The question is at which strain along [0001] under uniaxial stress the volume per atom of ZrSi3O8 (P3) comes to 19.179 Å³ to within 0.010 Å³. It is answered by calculations with PBE in GPAW 26.7.0. Calculations can be carried out at the following settings only: -0.8, 0, +0.8 and +1.6 %.

Run 1, at 0 %, gives 19.094 Å³. The current result is too low. It is known that stretching a crystal usually gives it more volume, so the search moves to +0.8 %, where the value is 19.174 Å³. This is within the tolerance, and the search ends.